The question here is at which pressure the lattice parameter c of NbSbO4 (Cmmm) reaches 3.1835 Å, within 0.0020 Å, and calculations with PBE in SIESTA 5.4.2 are used to answer it. It should be kept in mind that the available settings are restricted to 0, 4, 8 and 12 GPa, and no calculation can be performed between or beyond them.

Starting at 0 GPa, one obtains 3.2309 Å. It is known that pressure usually shortens the lattice parameters. With the current value too high, this fixes the side on which the search must continue, and the run with 4 GPa returned 3.2141 Å. The last two runs, joined by a straight line, suggest that the target is reached at about 11.3 GPa. We therefore take 12 GPa, the nearest setting, and obtain 3.1842 Å. The run at 12 GPa gives 3.1842 Å, which lies within the tolerance, so 12 GPa is the answer.

The table below summarises the full sequence of runs just described, from the first to the last.

```
pressure (GPa),c (Å)
0,3.2309
4,3.2141
12,3.1842
```